## The pressure that gives LiMgAs (half-Heusler) a chosen band gap

This search looks for the pressure that brings the band gap of LiMgAs (half-Heusler) to 1.50 eV. A deviation of up to 0.01 eV is accepted. All runs use MS2 in GPAW. Runs were possible only at the settings 0, 5, 10 and 20 GPa.

Run one is at 20 GPa, with a result of 1.36 eV. Since the first setting lies at one end of the range, a result that is too low leaves only one side open. The search moves to 10 GPa. This run gives 1.50 eV. The result is within the tolerance. No further runs are needed.